The pressure at which ZrSnPb2O6 (R3m) has a lattice parameter c of 14.1158 Å (tolerance 0.0200 Å) is determined from a series of LDA calculations with VASP. Calculations are available only at 0, 2.5, 5 and 7.5 GPa.

The first run, at 5 GPa, gives 14.1605 Å.

It is known that pressure usually shortens the lattice parameters. As the value so far is too high, the search continued with 7.5 GPa. The result was 14.0749 Å.

Neither 5 GPa nor 7.5 GPa gives a result within the tolerance, although the target 14.1158 Å lies between their results and no setting lies between them. The better of the two is 7.5 GPa, at 14.0749 Å. The linear estimate for the target is about 6.3 GPa.